Progress on screening crystals of space group I-42m by transverse speed of sound

We have 11 crystals of space group I-42m and want one whose transverse speed of sound is 5.767 km/s, give or take 0.100 km/s. The transverse speed of sound is calculated with r2SCAN in VASP 6.6.1, one candidate at a time.

For guidance we have the mean atomic mass of all candidates, as follows:

| candidate | mean atomic mass (u) |
|---|---|
| In2CdSiAs4 | 83.7 |
| BeAg2SnS4 | 59.0 |
| Si7C | 26.1 |
| Ga2CdGeAs4 | 78.0 |
| In4GeBi2Te | 134.7 |
| Al4SeCN2 | 28.4 |
| In4GeSb2Te | 112.9 |
| In2CdSnAs4 | 95.1 |
| ZrCdCu2Se4 | 80.8 |
| BeAg2PbS4 | 70.0 |
| BeAg2GeS4 | 53.2 |

Among crystals of space group I-42m, a higher mean atomic mass has mostly gone with a lower transverse speed of sound in earlier results, so that is our guide here.

The first candidate is Al4SeCN2, and it gives 5.166 km/s. The value is too low, so we went for Si7C, which has a lower mean atomic mass of 26.1 u. It gives 5.802 km/s. This is the one we were looking for, found after two runs.